The aim is to find the biaxial strain in the (001) plane at which the strain normal to the plane of MgZnCd2Se4 (I-4) reaches −1.4 %, within 0.3 %. This is determined by calculations with PET-OMat-S in UPET. The admissible settings for a run are limited to -2.4, -1.2, +1.2 and +2.4 %.

Starting at −1.2 %, the calculation gives 1.5 %. At this stage the result was too high. It is known that a crystal that is stretched in a plane usually gets thinner across it. Accordingly, the search moved to +2.4 %, where the calculated value was −3.1 %. A straight line through the last two runs reaches the target at about +1.1 %. The nearest available setting, +1.2 %, gives −1.5 %. The run at +1.2 % gives −1.5 %, which meets the target. In total, three runs were made.